**HgCdTe2 (P3m1): setting the mean nearest-neighbour distance by means of the pressure**

A search was made for the pressure at which the mean nearest-neighbour distance of HgCdTe2 (P3m1) equals 2.827 Å to within 0.004 Å, using PW91 as implemented in SIESTA. Calculations are available only at 0, 1, 2 and 4 GPa, so the search is confined to these settings.

The value obtained at 0 GPa, the starting point, is 2.872 Å. Because pressure usually brings the atoms closer together, a result that is too high points to the side of the range where 2 GPa lies, and the run at that setting gave 2.825 Å. That result falls within the tolerance, which brought the search to an end.